The aim is to find which of 12 crystals that contain vanadium has a mean nearest-neighbour distance of 2.37 Å, within 0.03 Å. The mean nearest-neighbour distance is calculated for one candidate at a time with PBEsol in the unnamed code. The following table gives the known mean atomic mass of each candidate.

```json
[
  {"candidate": "MgV2O4 (spinel)", "mean atomic mass (u)": 27.2},
  {"candidate": "TaVSe5 (Cmmm)", "mean atomic mass (u)": 89.5},
  {"candidate": "NbV5Ni2 (P-4m2)", "mean atomic mass (u)": 58.1},
  {"candidate": "LuVO4 (I4_1/amd)", "mean atomic mass (u)": 48.3},
  {"candidate": "VMoSi4 (C2/m)", "mean atomic mass (u)": 43.2},
  {"candidate": "VPbO2 (R-3m)", "mean atomic mass (u)": 72.5},
  {"candidate": "TiNb2VSe8 (Cm)", "mean atomic mass (u)": 76.4},
  {"candidate": "TaNbVC2 (R3m)", "mean atomic mass (u)": 69.8},
  {"candidate": "TaVN2 (Imm2)", "mean atomic mass (u)": 65.0},
  {"candidate": "Ta2VN3 (Amm2)", "mean atomic mass (u)": 75.8},
  {"candidate": "VSiO2 (R-3m)", "mean atomic mass (u)": 27.8},
  {"candidate": "Nb4VSe8 (P6_3/mmc)", "mean atomic mass (u)": 81.1}
]
```

For crystals that contain vanadium, earlier results link a higher mean atomic mass with a larger mean nearest-neighbour distance in most cases. Candidates are picked on that basis.

1. The search starts with VSiO2, which gives 1.85 Å.
2. The result is too low, so the next candidate has a higher mean atomic mass: TaNbVC2, at 69.8 u. It gives 2.13 Å.
3. Since the value is below the target, a crystal with a higher mean atomic mass is chosen next. This is TaVSe5 (89.5 u), which gives 2.35 Å.

With this result the target of 2.37 Å is met, and the search stops after three runs.